### The volume per atom of crystals that contain copper and the search for a target value

Which of 13 crystals that contain copper has a volume per atom of 11.48 Å³, within 0.60 Å³? To answer this, candidates are calculated one after another with PBE in VASP. The mean atomic mass is already known for each candidate and is listed in the table below.

```
candidate,mean atomic mass (u)
Zn2CuAu (Heusler),98
Cu3AgAu2Sn2 (Amm2),116
LaMg2Ni6Cu3 (P6_3/mmc),61
CuAgGeTe3 (Cm),104
Cu3Ir (R-3m),96
Al2CuAgSe2S2 (P1),56
CrCo2Cu (R-3m),58
Ti2GaCuO6 (R3),32
NaLi2CuMoSe4 (P-42m),57
CuAgBi2 (Immm),147
LiCu3O8 (Amm2),27
Al2CoCuRu2 (P4/mmm),63
Cu6PtRh (P-6m2),85
```

The choice was guided by earlier results for crystals that contain copper, among which those with a higher mean atomic mass mostly also have a larger volume per atom.

1. The first candidate is Al2CoCuRu2, and its volume per atom comes out as 12.79 Å³.
2. Because this is too high, we move to a lower mean atomic mass and calculate Al2CuAgSe2S2, whose mean atomic mass is 56 u. This gives 21.84 Å³.
3. Against the rule of thumb, Al2CuAgSe2S2 gives a result further from the target. The mean atomic mass alone therefore does not decide the outcome, and the search goes on. Since the value is too high, the next candidate is LiCu3O8, with a lower mean atomic mass of 27 u. Its result is 11.55 Å³.

This is within the tolerance, and the search ended after three runs with this crystal.